The aim is to find which of 9 crystals of space group P31m has a longitudinal speed of sound of 9.5 km/s, within 0.1 km/s. The longitudinal speed of sound is calculated with PBEsol in Quantum ESPRESSO, one candidate at a time. For all candidates, the mean atomic mass is known beforehand:

| candidate | mean atomic mass (u) |
|---|---|
| Cd6Te5S | 112 |
| Al5GaN6 | 24 |
| Al2InSi3C3N3 | 28 |
| AlGa3In2N6 | 46 |
| SiGe5C6 | 39 |
| Sc2AlGa3N6 | 34 |
| Ge5SnC6 | 46 |
| Al6P5N | 28 |
| GeSn5C6 | 62 |

In crystals of space group P31m, earlier results link a higher mean atomic mass mostly to a lower longitudinal speed of sound. This trend guides which candidate comes next. First, Sc2AlGa3N6 is calculated: 7.5 km/s. Too low, so we move to a lower mean atomic mass: Al5GaN6, with 24 u, gives 9.7 km/s. The value is above the target. A candidate with a higher mean atomic mass, Al2InSi3C3N3 at 28 u, gives 9.4 km/s. This crystal satisfies the target within tolerance and is the one sought.